Among 14 crystals that contain niobium, which one has a density of states near the Fermi level of 0.724 states/eV per atom, within 0.030 states/eV per atom? HSE06 calculations in VASP are run for one candidate at a time. Known mean atomic mass for each candidate:

| candidate | structure | mean atomic mass (u) |
|---|---|---|
| Nb6AlPb | Pm-3 | 99 |
| NbCo2Ru | P4/mmm | 78 |
| Nb6AlSn | Pm-3 | 88 |
| Ba2TiNbO6 | Fm-3m | 51 |
| Nb6AlGa | Pm-3 | 82 |
| NbSi2 | I4/mmm | 50 |
| NbAl3 | I4/mmm | 43 |
| TiNbN2 | P4/mmm | 42 |
| Nb6AlIn | Pm-3 | 87 |
| NbN | WC type | 53 |
| KNbS3 | cubic perovskite | 46 |
| KNbSe3 | cubic perovskite | 74 |
| NbPt | CsCl type | 144 |
| Nb3Pt | Pm-3n | 118 |

For crystals that contain niobium, mean atomic mass and density of states near the Fermi level mostly rise together: a higher mean atomic mass, a higher density of states near the Fermi level. This guides which candidate comes next.

Run 1 is Ba2TiNbO6. Its density of states near the Fermi level comes out as 0.167 states/eV per atom. Too low, so the search moves to a higher mean atomic mass. Nb6AlPb has 99 u and gives 0.829 states/eV per atom. A linear estimate from the last two results gives a mean atomic mass of about 91 u. The nearest candidate left is Nb6AlSn (88 u). Result: 0.829 states/eV per atom. Too high. Next is a crystal with a lower mean atomic mass, NbCo2Ru at 78 u. Result: 0.498 states/eV per atom. By a straight line through the two latest results, the target lies near a mean atomic mass of 85 u. Nb6AlIn is closest among the rest, at 87 u, and gives 0.741 states/eV per atom. This is the crystal searched for. The search ends.